For InBSbP (R3m), we want the biaxial strain in the (0001) plane at which its Poisson's ratio equals 0.2190 within 0.0020. Runs with PBEsol in Quantum ESPRESSO settle this. The settings available for the runs were -1.5, 0, +1.5 and +3 %, and no others.

Starting with 0 %, we get 0.2488. The value is above the target. With only one run we cannot tell which direction helps, so we try +1.5 % as well, which gives 0.2347.

The straight line through the last two points meets the target at roughly +3.2 %. At +3 %, the closest available setting, the result is 0.2204. Since the result now agrees with the target within the tolerance, no further runs are needed.

To keep track of them, the runs are listed here in the same order in which they were done.

| strain (%) | Poisson's ratio |
|---|---|
| 0 | 0.2488 |
| 1.5 | 0.2347 |
| 3 | 0.2204 |